At which share of F replaced by Cl does the formation energy of CaF2 (Pnma) reach −4.1669 eV/atom, within 0.0700 eV/atom? I answer this with WC calculations in SIESTA 5.4.2. The available settings are 0, 12.5, 62.5, 75 and 100 %. I cannot run the calculation at any other value.

The first run, at 100 %, gives −2.7176 eV/atom. Because the first run, at the end of the range, gave a value that was too high, I could only move in one direction. I chose 75 % and obtained −3.0511 eV/atom. That moved toward the target without reaching it. I continue in the same direction to 62.5 % and get −3.2266 eV/atom.

The change helped but not enough. Going on to 12.5 %, I get −3.9480 eV/atom. Still short of the target, I go further in the same direction, to 0 %, which gives −4.2054 eV/atom. That is within the tolerance, so the search stops here.